### Finding the share of P replaced by N that gives AlGa5As3P3 (Pm) the wanted lattice parameter a

Here's a search for the share of P replaced by N at which AlGa5As3P3 (Pm) has a lattice parameter a of 6.64 Å (tolerance 0.03 Å). All runs are PET-MAD-S 1.6, done in UPET 0.3.1. We can only run at 0, 33.3, 66.7 and 100 %, which means the closest match among those is the best we can report.

First run: 66.7 %, giving 6.45 Å.

The value is below the target, but a single run doesn't show the direction. A second run at 100 % gives 6.27 Å.

Going by a straight line through the previous two points, the target should be near 32 %. At 33.3 %, the nearest setting on offer, the result is 6.63 Å.

This one is inside the tolerance, which ends the search.

Here is the complete set of runs in the order they were made:

\begin{tabular}{lr}
\hline
share replaced (\%) & a (Å) \\
\hline
66.7 & 6.45 \\
100 & 6.27 \\
33.3 & 6.63 \\
\hline
\end{tabular}